This run series determines the share of O replaced by Cl at which the maximum gap near the Fermi level of SiGe2SnO8 (C2/m) reaches 1.169 eV, within 0.070 eV. Each run is an r2SCAN calculation in VASP. Only the settings 0, 4.17, 6.25 and 12.5 % are available for runs.

At 6.25 %, the first run gives 2.132 eV.

The target is lower than this result. A second point is needed to find the direction. At 12.5 %, the value is 1.197 eV.

This value lies within the tolerance. The search is complete after two runs.